Here the question is which crystal among 9 crystals that contain titanium reaches a longitudinal speed of sound of 4.06 km/s, within 0.10 km/s. We calculate the longitudinal speed of sound candidate by candidate with PBEsol in the unnamed plane-wave code.

For every candidate the volume per atom is known from earlier calculations, and the table below summarises these values.

| candidate | structure | volume per atom (Å³) |
|---|---|---|
| Ti2MoSi4Ge2 | C222 | 14.11 |
| HfTi3Se8 | P1 | 20.72 |
| Ti5Ni3 | P4/mmm | 13.92 |
| Ti2AlW | P4/mmm | 15.76 |
| TiIr7 | Fm-3m | 14.05 |
| Ti3Ta3Al2 | R32 | 16.57 |
| TiPdSi2 | Pmmm | 13.83 |
| TiTaGe2 | P4mm | 16.15 |
| HfTi2MoN4 | P4mm | 10.03 |

Earlier results for crystals that contain titanium show that those with a larger volume per atom mostly have a lower longitudinal speed of sound, and we use this to guide the choice of candidates.

As a first candidate we take Ti2AlW, which gives 5.67 km/s.

Because the value is above the target, we look for a larger volume per atom and take HfTi3Se8 (20.72 Å³). Its result is 4.05 km/s.

This crystal is therefore the one we were looking for, and the search ends here.